The question is at which strain along [111] under uniaxial stress the minimum direct gap of AlB3N4 (P-43m) reaches 4.847 eV, within 0.007 eV. Calculations with HSE06@PBE in GPAW 26.7.0 are used to answer it. The crystal structures were relaxed beforehand with PBE. The accessible settings are limited to 0, +1.5, +3 and +4.5 %, and the answer is therefore confined to these values.

A first calculation was made at 0 %. It gave 4.989 eV. Because the first run was made at the extreme setting and its result was too high, the search can proceed in one direction only. The run at +1.5 % followed and gave 4.936 eV. The last two results, joined by a straight line, indicate roughly +4.0 %. At +4.5 %, the closest setting, the result was 4.842 eV. The result agrees with the target of 4.847 eV within the tolerance, so no further runs are needed. The search took three runs.